**Search over biaxial strain in the (11-20) plane for a target maximum zone-centre phonon frequency without LO shift in HgCdSe2 (P3m1)**

For HgCdSe2 (P3m1), runs with PBE+D3 in CP2K 2026.2 search for the biaxial strain in the (11-20) plane that brings the maximum zone-centre phonon frequency without LO shift to 188.6 cm⁻¹, within 0.9 cm⁻¹. At settings other than -4.5, -3, -1.5 and 0 %, no runs can be done.

A first calculation at 0 % returns 181.3 cm⁻¹. With the first run at a limit of the range and its value too low, the remaining choices all lie on one side. The run at -1.5 % yields 185.8 cm⁻¹. Drawing a straight line through the last two points puts the target near -2.4 %, so -3 % comes next and gives 190.3 cm⁻¹. Between -3 % and -1.5 % lies the target, 188.6 cm⁻¹, but neither of these neighbouring settings comes within the tolerance. -3 % gives the closest result, 190.3 cm⁻¹. Interpolating linearly between the two results gives an estimate of about -2.4 %.